### Searching crystals that contain indium for a chosen minimum direct gap

Here are 9 crystals that contain indium. We want one whose minimum direct gap comes to 0.8 eV, within 0.1 eV. Candidates are calculated one after another with revPBE in FLEUR. These calculations start from structures relaxed with PBEsol.

The following table lists the known mean atomic mass of each candidate:

```
candidate           mean atomic mass (u)
AlIn2As2P (P3m1)                   72.91
ScAl2InO6 (P-3m1)                  30.97
YSc4InN6 (Pm)                      38.97
LiInO2 (P6_3/mmc)                  38.44
InAlN2 (R-3m)                      42.45
Sc3InN4 (C2/m)                     38.21
ScInN2 (R3m)                       46.95
Al2GaInN4 (P4/mmm)                 36.82
Y3Sc2InN6 (P3m1)                   46.29
```

The choice of candidates draws on a trend seen in crystals that contain indium. There, a higher mean atomic mass mostly goes with a smaller minimum direct gap.

Starting with LiInO2, we get 2.1 eV. That is too high, so the next candidate should have a higher mean atomic mass. The choice is ScInN2, whose mean atomic mass is 46.95 u. It gives 1.5 eV. The result is too high. The next pick is AlIn2As2P, with a higher mean atomic mass of 72.91 u. It returns 0.6 eV. Here the search comes to an end. The results and the guiding rule suggest that the mean atomic mass of the wanted crystal lies between 46.95 u and 72.91 u. Every untried candidate lies outside that range. The best result, 0.6 eV, belonged to AlIn2As2P. That closes the search after three runs.